# Progress report: pressure and the Grüneisen parameter of HfO2 (P4_2/nmc)

I am looking for the pressure at which the Grüneisen parameter of HfO2 (P4_2/nmc) comes to 1.982 (within 0.008), using r2SCAN in VASP. Runs are possible only at 0, 2.5, 5 and 7.5 GPa, so the answer has to come from these settings.

My first calculation was at 0 GPa. The result is 2.090.

Since the first value, taken at one end of the available settings, was too high, the remaining candidates all lie on a single side. Next comes 5 GPa, and it gives 1.982.

This meets the target within the tolerance, so I concluded the search after two runs.